We look for the share of Se replaced by S that gives Mg5TeSe4 (I4/m) a density of 3.3 g/cm³, within 0.1 g/cm³. Each run is an HSE06 calculation in VASP. Runs were possible at a fixed set of settings only. These were 0, 25, 50, 75 and 100 %.

A first calculation at 50 % gives 3.8 g/cm³. The result is above the target. We need a second point to learn the direction. At 0 %, we get 4.4 g/cm³. A linear estimate puts the target at roughly 92 %. We try 100 %, the nearest setting, and get 3.3 g/cm³. The target is reached, and the search ends after three runs.